# Screening lead-doped crystals by substitution energy

Among 10 lead-doped crystals, one with a substitution energy of 8.09 eV, within 0.10 eV, is wanted. The calculations are done with PBEsol in the unnamed plane-wave code, candidate by candidate. We start from the change in volume per atom of each candidate, which earlier calculations have already provided:

```
candidate,crystal structure,defect,change in volume (%)
NaLiAg2Cl4,Pmm2,"Pb-doped, cell of 32 atoms",3.9
BaMg2Ge2,I4/mmm,"Pb-doped, cell of 25 atoms",1.8
Sc3InN,Pm-3m,"Pb-doped, cell of 35 atoms",0.1
AlAgO2,P6_3/mmc,"Pb-doped, cell of 32 atoms",1.9
Li2NbBiO6,R3,"Pb-doped, cell of 70 atoms",2.3
GaAgO2,Pna2_1,"Pb-doped, cell of 32 atoms",2.9
Al4Ga2Sb5As,P3m1,"Pb-doped, cell of 48 atoms",1.5
LaIrGe,I4_1md,"Pb-doped, cell of 30 atoms",1.9
AlGaO3,R3c,"Pb-doped, cell of 40 atoms",5.0
Al2CoAg,P4/mmm,"Pb-doped, cell of 32 atoms",3.0
```

Among lead-doped crystals, earlier results suggest that the substitution energy is mostly higher when the change in volume per atom is larger. The search makes use of this trend.

The search starts with Pb-doped AlAgO2, which gives 0.31 eV. Too low. The next choice is Pb-doped NaLiAg2Cl4, with a larger change in volume per atom of 3.9 %, and it yields 3.02 eV. The value lies below the target. We therefore choose a crystal with a larger change in volume per atom, namely Pb-doped AlGaO3 (5.0 %), which gives 8.07 eV. With a result this close to 8.09 eV, this crystal is the answer, found after three runs.